# Identifying, among crystals that contain yttrium, a crystal of given Debye temperature

The aim is to identify, among 13 crystals that contain yttrium, a crystal whose Debye temperature is 279.2 K within 10.0 K. Candidates are calculated sequentially with MACE-MPA-0, using MACE 0.3.16. The candidates and their known mean atomic mass are listed below.

\begin{tabular}{lrr}
\hline
candidate & structure & mean atomic mass (u) \\
\hline
YTaSi2O8 & I-4m2 & 37.8 \\
Y2ScSb3 & Immm & 98.0 \\
LuY2N3 & P-3m1 & 65.8 \\
Y2TaAsO8 & Cm & 46.8 \\
Y4Bi3Sb & Pm-3m & 138.0 \\
LaYTe3 & P3m1 & 122.1 \\
YScAlInN4 & Cm & 41.5 \\
YNbO4 & Pmc2\_1 & 41.0 \\
Y2AlGa2N5 & R-3m & 41.4 \\
Li2YScS4 & C2/m & 34.5 \\
YAl2Cu3O6 & C2/m & 35.8 \\
KYSn2O6 & Fm-3m & 46.1 \\
YBiO4 & I4\_1/amd & 60.3 \\
\hline
\end{tabular}

Within crystals that contain yttrium, earlier results associate a higher mean atomic mass mostly with a lower Debye temperature, which guides the choice.

1. The first candidate is Li2YScS4, with a calculated Debye temperature of 387.4 K.
2. This is above the target, so a crystal with a higher mean atomic mass is taken next: YBiO4, with a mean atomic mass of 60.3 u. It gives 290.2 K.
3. Joining the two latest results by a straight line gives a mean atomic mass of roughly 63.2 u for the target. Among those left, LuY2N3, with 65.8 u, lies nearest. Its result is 545.1 K.
4. For LuY2N3, the result departs from the target instead of approaching it. This indicates that the mean atomic mass does not account for everything. The search continues nonetheless. Since the value exceeds the target, the search moves to a higher mean atomic mass and takes Y4Bi3Sb (138.0 u). Its result is 218.5 K.
5. A linear estimate from the last two results puts the target near a mean atomic mass of 124.6 u. The nearest remaining candidate is LaYTe3 (122.1 u), which yields 136.7 K.
6. The value for LaYTe3 runs counter to the rule of thumb and moves away from the target. Factors other than the mean atomic mass evidently contribute, and further candidates are examined. As the result lies below the target, Y2ScSb3 is chosen next for its lower mean atomic mass of 98.0 u. It yields 273.1 K.

This meets the target within the tolerance, and the crystal sought is thus identified.